This section finds the pressure that gives FeNi (P4/mmm) a density of 8.558 g/cm³, within 0.020 g/cm³. All runs used EAM as implemented in LAMMPS 22 Jul 2025. Only 0, 3, 6 and 9 GPa are available as settings for the runs.

The first run, at 0 GPa, gives 8.390 g/cm³.

The current result is too low. Because pressure raises the density, the search moved to 3 GPa, which gave 8.565 g/cm³. The result is close enough to 8.558 g/cm³, so no further runs were needed.